# Ni8SiGe3 (P-6m2): search over pressure for a target density

I want to find the pressure at which the density of Ni8SiGe3 (P-6m2) reaches 8.72 g/cm³, within 0.03 g/cm³, using PBE calculations in VASP. The settings open to me are 0, 4, 8 and 12 GPa, and nothing else.

I started at 0 GPa and got 8.44 g/cm³.
So far the result is too low. I know that pressure raises the density, so the next setting to try was 4 GPa. It gave 8.62 g/cm³.
The last two runs, joined by a straight line, point to about 6.2 GPa. The closest I can take is 8 GPa, which gives 8.79 g/cm³.
The search ends here. 8.72 g/cm³ lies between what 4 GPa and 8 GPa give, and there is nothing available between them. Both results are outside tolerance. Closest: 8 GPa, 8.79 g/cm³. Linear estimate for the target: about 6.4 GPa.